## A target elastic constant C13 among crystals that contain indium

The task is to find, among 14 crystals that contain indium, a crystal with an elastic constant C13 of 23 GPa, to within 4 GPa. Each candidate is calculated separately with PBE in VASP.

The table below lists the volume per atom of each candidate from earlier calculations.

| candidate | volume per atom (Å³) |
|---|---|
| AlInP2 (R3m) | 23.506 |
| AlInP2 (P-4m2) | 23.423 |
| Al2GaInSb4 (P-4m2) | 31.629 |
| InN (wurtzite) | 16.093 |
| AlIn2N3 (I-4m2) | 14.050 |
| InNi4Sb (P-6m2) | 14.090 |
| Al2Ga3InSb6 (P3m1) | 31.168 |
| LiInSe (P4/mmm) | 25.903 |
| InAg3 (P-6m2) | 19.524 |
| LuInN2 (P4/mmm) | 13.298 |
| InAlSb2 (P3m1) | 33.197 |
| InBPN (R3m) | 14.155 |
| Sc3In2N5 (I4/mmm) | 12.157 |
| Al2Ga3InP6 (P3m1) | 21.733 |

Within crystals that contain indium, earlier results show that the elastic constant C13 is mostly lower when the volume per atom is larger. Candidates are chosen with this in mind. For Al2Ga3InP6, the first candidate, the calculation gives 36 GPa. The result exceeds the target. We pick a crystal with a larger volume per atom, AlInP2 (P-4m2) at 23.423 Å³, and obtain 53 GPa. The rule of thumb fails for AlInP2 (P-4m2), whose result moved away from the target. Since the volume per atom is not the only factor, we keep searching. Since the value is above the target, the next choice is Al2GaInSb4, whose volume per atom is larger at 31.629 Å³. The result is 33 GPa. The value is too high. InAlSb2, with a larger volume per atom of 33.197 Å³, comes next and gives 20 GPa. This crystal meets the target of 23 GPa, and the search stops here.